**Finding the biaxial strain in the (0001) plane that gives CoIr (NiAs type) the wanted density of states near the Fermi level**

For CoIr (NiAs type), I'm looking for the biaxial strain in the (0001) plane that gives a density of states near the Fermi level of 1.430 states/eV per atom ± 0.006 states/eV per atom, using PBE in GPAW. The settings we could run are 0, +1.2, +2.4 and +3.6 %. Nothing in between was computed.

Starting at +2.4 % gives 1.465 states/eV per atom.

That's too high, and one run doesn't show which way to go, so the next is at 0 %. It gives 1.390 states/eV per atom.

A straight line through the last two runs reaches the target at about +1.3 %. The nearest available setting is +1.2 %, which gives 1.426 states/eV per atom.

That meets the target of 1.430 states/eV per atom within the tolerance. The search is finished.